Young's modulus across crystals that contain indium: searching for a target value

The question is which of 13 crystals that contain indium has a Young's modulus of 157.54 GPa, within 10.00 GPa. The Young's modulus is calculated with PET-OMAD-S in UPET 0.3.1, one candidate at a time.

For each candidate, the mean nearest-neighbour distance is known from earlier work. The table lists them.

| candidate | mean nearest-neighbour distance (Å) |
|---|---|
| Sc6AlInN8 (P2) | 2.18 |
| In4As2PN (Pm) | 2.38 |
| Ga5InAs6 (P3m1) | 2.47 |
| GaIn5As3P3 (Cm) | 2.52 |
| Al4Ga3In3Sb10 (Pm) | 2.68 |
| In6BiSb5 (P-4m2) | 2.83 |
| Al2InSbP2 (Cm) | 2.44 |
| Ga2In5As7 (R3m) | 2.56 |
| Ta3InC (Pm-3m) | 2.32 |
| Sc8AlInN10 (R-3m) | 2.21 |
| Sc5In2N7 (C2/m) | 2.23 |
| InMo3Te3 (P6_3/m) | 2.83 |
| In2Ru (Fddd) | 2.78 |

What helps in picking candidates is that, for crystals that contain indium, earlier results mostly pair a larger mean nearest-neighbour distance with a lower Young's modulus.

1. For InMo3Te3, the first one tried, the Young's modulus is 58.00 GPa.
2. To bring the value up, the next candidate needs a smaller mean nearest-neighbour distance. That is Ga2In5As7, with 2.56 Å, which gives 68.15 GPa.
3. We are below the target, so I chose In4As2PN, which has a smaller mean nearest-neighbour distance (2.38 Å). The calculation gives 73.22 GPa.
4. That is too low, so the next candidate should have a smaller mean nearest-neighbour distance: Sc8AlInN10, with 2.21 Å. It gives 333.36 GPa.
5. A straight line through the last two results puts the target at a mean nearest-neighbour distance of about 2.32 Å. Of the remaining candidates, Ta3InC comes nearest (2.32 Å), and it gives 157.51 GPa.

So this crystal is the one, found after five runs.